The goal is a mean nearest-neighbour distance of 2.8447 Å for HgSe (rock salt), with a tolerance of 0.0040 Å, and the setting we vary is the pressure. Each run is an mBEEF calculation in VASP. The set of possible runs is limited to 0, 1.5, 3, 4.5 and 6 GPa.

The first run, at 0 GPa, gives 2.8691 Å. The current value is too high. It is known that pressure usually brings the atoms closer together. Following that, the next setting is 3 GPa, with a result of 2.8262 Å. If we draw a straight line through the last two runs, it reaches the target at about 1.7 GPa. The nearest setting we can use is 1.5 GPa, and that gives 2.8464 Å. So the result falls within the tolerance, and the search is finished after three runs.